**Searching among crystals that contain strontium for a target elastic constant C33**

The search covers 12 crystals that contain strontium, of which one with an elastic constant C33 of 288 GPa, to within 10 GPa, is required. Each candidate is calculated individually with SevenNet-0 in SevenNet.

The mean nearest-neighbour distance of each candidate is known from earlier calculations and is listed below.

| candidate | structure | mean nearest-neighbour distance (Å) |
|---|---|---|
| BaSr2Nb3O9 | P4/mmm | 2.2159 |
| BaSrIrO4 | I4mm | 2.1927 |
| SrPbF4 | R-3m | 2.5431 |
| SrCa6Si | P4/mmm | 3.5003 |
| SrCa6Pb | P4/mmm | 3.6408 |
| Sr2ZrVS6 | P-3m1 | 2.5608 |
| Sr6TeCN2 | P4/mmm | 2.7475 |
| SrNb2PbO6 | P4/mmm | 2.2033 |
| Sr3HfSn2O9 | P4/mmm | 2.2271 |
| Sr2Ge | P6_3/mmc | 3.3329 |
| SrCaNb2O6 | P4/mmm | 2.1941 |
| SrCaTa2O6 | P4/mmm | 2.1832 |

Previous results for crystals that contain strontium indicate that the elastic constant C33 is mostly lower where the mean nearest-neighbour distance is larger. This relation informs the selection.

For Sr2Ge, the first candidate, the calculation yields 38 GPa. To raise the result, the search moves to a smaller mean nearest-neighbour distance, selecting BaSr2Nb3O9 (2.2159 Å). The value obtained is 307 GPa. A straight line through the last two results places the target at a mean nearest-neighbour distance of about 2.2948 Å. Of the remaining candidates, Sr3HfSn2O9 comes closest, with 2.2271 Å, and gives 285 GPa. This crystal thus satisfies the criterion, and the search ends here.